At which pressure does Al2GaInN4 (P-42m) have a band gap of 3.21 eV, within 0.02 eV? This is determined with GLLB-SC calculations in GPAW 26.7.0. All structures had been relaxed with PBE before these calculations. The answer must come from runs at 0, 2.5, 5 and 7.5 GPa, since these are the only settings that can be computed.

Run 1 is at 0 GPa: 3.11 eV. The opening run at the end of the available range fell short of the target. With one side excluded, 5 GPa is tried next. It gives 3.31 eV. A straight line through the last two runs reaches the target near 2.5 GPa. The nearest available setting, 2.5 GPa, gives 3.21 eV. The result lies within the tolerance, and no further runs are needed.